Among 9 crystals of space group P3m1, we looked for a crystal whose mean nearest-neighbour distance came to 2.269 Å, to within 0.030 Å, running PBE in VASP for one candidate at a time. For every candidate the mean atomic mass was on hand from the start, listed in the table below.

\begin{tabular}{lr}
\hline
candidate & mean atomic mass (u) \\
\hline
Nb2CO & 53.46 \\
TaNb3P4 & 72.95 \\
Pt2Ir2SiGe & 145.89 \\
Ta3W3C4 & 114.24 \\
LiGaTeO & 55.07 \\
NiCuSn2 & 89.91 \\
Al5GaN6 & 24.06 \\
MgZnCdSe3 & 73.17 \\
CrRuN2 & 45.27 \\
\hline
\end{tabular}

The choice was guided by earlier results for crystals of space group P3m1, where those with a higher mean atomic mass mostly also had a larger mean nearest-neighbour distance. We started with Nb2CO, which gave 2.024 Å. That was too low, so the next crystal had a higher mean atomic mass. It was NiCuSn2, with 89.91 u, and it gave 2.596 Å. From the last two results, a straight line gave about 69.07 u as the mean atomic mass to aim for. Among the remaining crystals TaNb3P4 was closest, at 72.95 u, and it gave 2.417 Å. We drew a straight line through the last two points, which hit the target at a mean atomic mass of about 58.93 u. The closest remaining candidate was LiGaTeO (55.07 u), and it came out at 2.378 Å. We stopped the search without a match. Going by the rule that guided it and what we had already computed, the mean atomic mass had to land between 53.46 u and 55.07 u to reach 2.269 Å. No candidate we hadn't tried yet sat in that window. Of everything we ran, LiGaTeO came closest, with 2.378 Å.